## Tuning the density of Na2CO3 (C2/m) by share of Na replaced by Li

At which share of Na replaced by Li does the density of Na2CO3 (C2/m) come to 2.327 g/cm³, within 0.010 g/cm³? Calculations with PBEsol, run in the unnamed code, are used to settle this. No runs can be made between the listed settings, which are 0, 25, 50 and 100 %.

A first calculation at 50 % yields 2.300 g/cm³. Because the result is too low and one run cannot tell which way to go, 25 % is tried as a second setting, giving 2.361 g/cm³. Between 25 % and 50 %, two neighbouring settings, the result crosses the target of 2.327 g/cm³, although neither run lands within the tolerance. The workflow reports 50 % as the closest, with 2.300 g/cm³, and notes that interpolating linearly between the two results gives about 39 %.